**Biaxial strain in the (0001) plane as a route to a target density in YNi5 (P6/mmm)**

The question here is the biaxial strain in the (0001) plane at which YNi5 (P6/mmm) attains a density of 7.825 g/cm³, within 0.020 g/cm³, and it is answered by calculations with PBEsol in VASP. Runs could be performed at 0, +1, +2 and +3 % and at no other settings.

A first calculation at 0 % gives 8.134 g/cm³.

The value so far was too high. Since stretching a crystal usually lowers its density, the next run moved to +2 %, which gave 7.923 g/cm³.

A straight line through the last two runs reaches the target at about +2.9 %. The nearest available setting is +3 %, which gives 7.827 g/cm³.

The result falls within the tolerance, which concluded the search.